### Strain along [100] under uniaxial stress needed for a given volume per atom in BaTe3 (P-42_1m)

Runs with PBEsol in VASP 6.6.1 are used to find the strain along [100] under uniaxial stress at which BaTe3 (P-42_1m) reaches a volume per atom of 33.466 Å³. A deviation of up to 0.020 Å³ is accepted. The runs are limited to -1.2, 0, +1.2 and +2.4 %.

First run: at -1.2 %, the value is 33.219 Å³. So far the result is too low. Since stretching a crystal usually gives it more volume, the next run uses 0 %. The result is 33.343 Å³.

A straight line through the last two runs reaches the target at about +1.2 %. The nearest available setting is +1.2 %. It gives 33.473 Å³. This falls within the tolerance of the target value, 33.466 Å³. The search ends after three runs.